## Tuning the strain normal to the plane of Ta2Nb2VN5 (P-6m2) by biaxial strain in the (0001) plane

Search for the biaxial strain in the (0001) plane that brings the strain normal to the plane of Ta2Nb2VN5 (P-6m2) to −0.908 %, within 0.100 %. The values are calculated with r2SCAN in VASP 6.6.1. Runs can be made only at -3, -1.5, +1.5 and +3 %. Settings in between cannot be run.

First run: +1.5 %, giving −0.480 %. Because a crystal that is stretched in a plane usually gets thinner across it and the current value is too high, the next setting to try is +3 %. This yields −0.914 %. That meets the tolerance, and the search stops after two runs. By interpolation, the value would be exactly −0.908 % at about +2.98 %.